Strain along [001] under uniaxial stress required for a target mean nearest-neighbour distance in Ga2CuPS2 (I-4m2)

For Ga2CuPS2 (I-4m2), the strain along [001] under uniaxial stress giving a mean nearest-neighbour distance of 2.3172 Å, within 0.0008 Å, was sought. The runs used AM05 in VASP 6.6.1. Runs were available for 0, +1.5, +3 and +4.5 %, and only for these.

At 0 %, the starting point, the result was 2.3020 Å. The value so far was too low. Because stretching a crystal usually moves its atoms apart, the next run used +1.5 %, which gave 2.3065 Å. A linear estimate from the last two runs put the target at about +5.1 %. The run was made at +4.5 %, the closest setting available, and gave 2.3173 Å. This was within the tolerance, and the search ended after three runs.